For BaNi2As2 (I4/mmm), the pressure giving a density of 6.71 g/cm³ (within 0.03 g/cm³) is determined by a series of PBE runs in VASP. No settings other than 0, 1.5, 3 and 6 GPa were considered in the runs.

The search is started at 0 GPa, which gives 6.55 g/cm³.

It is known that pressure raises the density. As the current value is too low, 1.5 GPa is run next and gives 6.70 g/cm³.

This is within the tolerance, and the search is ended.